The aim was to find the pressure for which Ti3CrCN3 (Cm) has a density of 5.59 g/cm³, to a tolerance of 0.01 g/cm³. Calculations were carried out with r2SCAN in the unnamed code. Runs are available at 0, 1.5, 3, 4.5 and 6 GPa and at no other settings.

The search started at 4.5 GPa, where the value obtained was 5.56 g/cm³.

The current result was too low, and given that pressure raises the density, the appropriate next setting was 6 GPa. This run returned 5.59 g/cm³.

The result is within the tolerance, and no further runs were needed. In total the search took two runs.